The aim was a minimum direct gap of 0.949 eV for BiSbTe2Se (single layer), within 0.008 eV, by adjusting the biaxial strain in its plane. All runs were rVV10 calculations in VASP. The set-up only allows runs at 0, +1, +2 and +4 %, so I can't check any intermediate values.

Starting at 0 %, I obtained 1.030 eV.
The first run used a setting at one end of the range, and its result was too high. That leaves only the settings on one side, so I tried +2 % next, which gave 0.945 eV.
That falls within the tolerance, so no further runs were needed.